The goal is a maximum zone-centre phonon frequency without LO shift of 730 cm⁻¹ for ZrO2 (P2_1/c), give or take 1 cm⁻¹. The question is what pressure gets there. We use PET-OMAD-S calculations in UPET 0.3.1 to find out. Runs were possible at a fixed set of settings only. These were 0, 3, 6 and 12 GPa.

At 0 GPa, the calculation gives 725 cm⁻¹. The search began at an extreme setting. The result came out too low. Only settings on one side can raise it, so 6 GPa is next. The new value is 730 cm⁻¹. The target is reached, and the search ends after two runs.